Among 12 films with (001) faces, one with an electron affinity of 4.31 eV, within 0.20 eV, was to be found. Candidates were calculated one at a time with PW91 in VASP 6.6.1. All structures used here had first been relaxed with PBE. From earlier calculations, the following values of band gap are available for the candidates:

| candidate | crystal structure | film | band gap (eV) |
|---|---|---|---|
| LuScO3(001) | C2/m | 11.7 Å | 3.9 |
| TiO2(001) | rutile | 7.4 Å | 1.5 |
| Ba2HfO4(001) | I4/mmm | 20.4 Å | 2.7 |
| Na3HF2(001) | C2/m | 12.7 Å | 3.9 |
| SiO2(001) | P4_12_12 | 8.9 Å | 3.5 |
| HfO2(001) | I4_1/amd | 7.9 Å | 3.6 |
| MgHf2O5(001) | Cmcm | 10.5 Å | 3.5 |
| OsS2(001) | Pa-3 | 11.3 Å | 0.4 |
| GeO2(001) | P4_12_12 | 7.3 Å | 1.9 |
| SnS2(001) | Fd-3m | 5.3 Å | 1.2 |
| ZrO2(001) | I4_1/amd | 13.5 Å | 3.1 |
| Al2O3(001) | C2/m | 22.0 Å | 2.8 |

Earlier results for films with (001) faces show that those with a larger band gap mostly have a smaller electron affinity, and this was used to guide the choice of candidates.

The first calculation was done for OsS2(001) and gave an electron affinity of 4.60 eV. The result exceeded the target, and SnS2(001), whose band gap was 1.2 eV, was chosen for its larger band gap. It gave 4.82 eV. The rule of thumb did not hold for SnS2(001): its result lies further from the target. So more than the band gap counts, and further candidates were calculated. To bring the result down, TiO2(001) was taken next, as its band gap of 1.5 eV is larger. It gave 4.27 eV. This agrees with the target of 4.31 eV within the tolerance, and the search was concluded with this crystal. In total, three runs were made.